At what share of P replaced by As does the band gap of SiP2O7 (P2_1/c) reach 2.7 eV, to within 0.1 eV? We answer this with calculations using PBEsol in GPAW 26.7.0. We can carry out runs at 0, 25, 50, 75 and 100 % and at no other settings.

Starting at 0 %, we find 5.3 eV. Starting at an end of the range gave a value that was too high. That leaves a single direction to search in, and the next choice is 25 %. It yields 3.8 eV. By a straight-line estimate from the two latest runs, we need about 43 %. The closest setting is 50 %, which gives 3.2 eV. Drawing a straight line through the last two results, we expect the target at roughly 71 %. We run at 75 %, the closest available setting, and obtain 2.7 eV. That is close enough to the target of 2.7 eV, so we stop.